Using HSE06 in the unnamed code, I searched for the biaxial strain in the (100) plane at which Mg2AlCuSe4 (I-42m) has an in-plane stress of -2.093 GPa, within 0.200 GPa. My runs can be set up at -3, -1.5, +1.5 and +3 % and nowhere else.

A first calculation at +3 % gives 1.701 GPa. The current value is too high. From physics, more stretching needs more tensile stress. The next setting is therefore -1.5 %, and there the value is -0.952 GPa. The linear estimate from the last two runs is about -3.4 %. I used -3 %, the nearest setting available, and it gives -1.980 GPa. This is within the tolerance, so I ended the search here.